### Tuning the in-plane stress of BaAu2 (P6/mmm) through the biaxial strain in the (10-10) plane

For BaAu2 (P6/mmm), I determine with PBEsol calculations in VASP 6.6.1 the biaxial strain in the (10-10) plane at which the in-plane stress comes to 0.23 GPa within 0.05 GPa. For this question I was limited to -1, -0.5, +0.5 and +1 %.

A first calculation at -1 % results in -0.54 GPa. At this point my result was too low. It is known that more stretching needs more tensile stress, so the next setting I chose was -0.5 %, and it yielded -0.26 GPa. A straight line through the last two runs reaches the target at about +0.37 %. The nearest available setting is +0.5 %, which gives 0.26 GPa. This is close enough to 0.23 GPa to meet the tolerance, and I stopped there.